Target: a lattice parameter a of 3.9358 Å for InS (single layer), to within 0.0200 Å, by varying the share of S replaced by Te. Calculations were done with PBE in GPAW. The settings open to us are limited to 0, 25, 50, 75 and 100 %.

At 100 % the result is 4.3651 Å. Starting from an extreme setting gave a value above the target. That leaves only the settings on one side, and 50 % comes next, at 4.1344 Å. A straight line through the last two runs reaches the target at about 7 %. The nearest available setting is 0 %, which gives 3.9492 Å. Close enough to 3.9358 Å, so the search is complete.